We want the biaxial strain in the (001) plane that brings the mean nearest-neighbour distance of AlGa (C2/m) to 2.7796 Å, give or take 0.0020 Å. Calculations with r2SCAN, run in VASP 6.6.1, are used to find it. Only 0, +1, +2 and +3 % are on offer as run settings.

At 0 % the calculation returns 2.7989 Å.

Value too high on the first run, at the limit of the range. With only one side left to try, +2 % is the obvious next step. It returns 2.7806 Å. That is within the tolerance of the target, so the search stops here after two runs.